### Finding the pressure at which PdTe (NiAs type) has the desired c-axis product of resistivity and mean free path

For PdTe (NiAs type), the pressure is sought at which the c-axis product of resistivity and mean free path equals 6.629 ×10⁻¹⁶ Ω m² to within 0.010 ×10⁻¹⁶ Ω m². The calculations use PBEsol in Quantum ESPRESSO. Runs may be made at 0, 1, 2 and 3 GPa. No other settings are possible.

Starting at 0 GPa, the result is 6.794 ×10⁻¹⁶ Ω m².

The first value, obtained at the extreme setting, exceeds the target. Only one side is left open, and the next run, with 2 GPa, gives 6.632 ×10⁻¹⁶ Ω m².

Since this is within the tolerance, the search is closed, having taken two runs in total.